Candidates: 11 crystals that contain hafnium. Wanted: a Debye temperature of 293.28 K, allowing 10.00 K. Each is calculated in turn with PET-OMat-S in UPET. Previously calculated volume per atom per candidate:

\begin{tabular}{lr}
\hline
candidate & volume per atom (Å³) \\
\hline
Zr5HfO6 (P-6) & 12.83 \\
HfNbAlN3 (P3m1) & 10.52 \\
HfTa3C4 (Pm-3m) & 11.50 \\
HfVO4 (Pmc2\_1) & 18.62 \\
HfWSi2Ge2 (C2) & 15.67 \\
HfTiCrN3 (I4mm) & 10.23 \\
Hf3VO8 (C2/m) & 12.12 \\
HfCrN2 (Imm2) & 10.54 \\
HfTa2C3 (Immm) & 11.60 \\
Zr2Hf2CN3 (Cm) & 12.14 \\
HfPdBi (I4mm) & 22.13 \\
\hline
\end{tabular}

Within crystals that contain hafnium, earlier results suggest that a larger volume per atom mostly means a lower Debye temperature. Candidates picked with that in mind.

Run 1: Hf3VO8, with a Debye temperature of 510.53 K. Too high, so next a crystal with a larger volume per atom: HfVO4 (volume per atom 18.62 Å³), which gives 296.66 K. Match found: this is the crystal that was looked for. Search closed.